Calculations with MACE-MPA-0+D3(BJ) in MACE are used to find the share of Ge replaced by Sn at which SiGe3O8 (Pmmm) has a lattice parameter a of 3.0070 Å, to within 0.0100 Å. The choice is limited to 0, 33.3, 66.7 and 100 %, because runs were possible only at these settings.

We start at 100 %, which gives 3.0915 Å. With the first run at the limit of the range and its value too high, only the settings on the far side were left to try. 33.3 % came next and gave 2.9240 Å. The last two runs give a linear estimate of about 66 %. The nearest setting to this is 66.7 %, where the result is 3.0055 Å. This meets the target within the tolerance, which ended the search.

The complete set of runs, in the order in which they were made, is shown in the table below.

| share replaced (%) | a (Å) |
|---|---|
| 100 | 3.0915 |
| 33.3 | 2.9240 |
| 66.7 | 3.0055 |